The pressure required for NbPbNO2 (P4/mmm) to have a mean nearest-neighbour distance of 2.153 Å, within a tolerance of 0.002 Å, is found through a series of LDA calculations in Quantum ESPRESSO. Calculations are available only at the settings 0, 3, 6 and 12 GPa.

The first run, at 6 GPa, gives 2.144 Å.

It is known that pressure usually brings the atoms closer together. As the result so far is too low, the search moves to 3 GPa, where the value is 2.153 Å. The target of 2.153 Å is thereby met within the tolerance, and the search ends after two runs.